The question here was which of the 12 crystals of space group P3m1 reaches a minimum direct gap of 1.54 eV to within 0.07 eV. I used PBE0 in PySCF 2.15.1 and calculated the candidates one after the other. The crystal structures used here had already been relaxed with PBE. For every candidate the mean atomic mass was known beforehand, as shown in the table.

<table>
<tr><th>candidate</th><th>mean atomic mass (u)</th></tr>
<tr><td>LiCuCl2</td><td>35</td></tr>
<tr><td>YGaP2</td><td>55</td></tr>
<tr><td>Cd2HgSeS2</td><td>95</td></tr>
<tr><td>SiGe7</td><td>67</td></tr>
<tr><td>ScInAsN</td><td>62</td></tr>
<tr><td>GaAlSb2</td><td>85</td></tr>
<tr><td>Al3Sb2As</td><td>67</td></tr>
<tr><td>Si3Ge5</td><td>56</td></tr>
<tr><td>InBN2</td><td>38</td></tr>
<tr><td>SiPbC2</td><td>65</td></tr>
<tr><td>GaInN2</td><td>53</td></tr>
<tr><td>Zn2SeS</td><td>60</td></tr>
</table>

For crystals of space group P3m1, earlier results suggest that the minimum direct gap is mostly smaller when the mean atomic mass is higher. I used this rule to pick candidates.

For GaAlSb2, the first candidate, I got a minimum direct gap of 1.26 eV. The value was too low. I therefore picked SiGe7, with a lower mean atomic mass of 67 u, and got 1.13 eV. The result for SiGe7 moved away from the target, against the rule of thumb, so the mean atomic mass is clearly not all that matters. I continued the search anyway. Because the result was too low, I looked for a lower mean atomic mass and chose Si3Ge5 at 56 u. I got 1.58 eV. This crystal matches the target of 1.54 eV within the tolerance, which ended my search.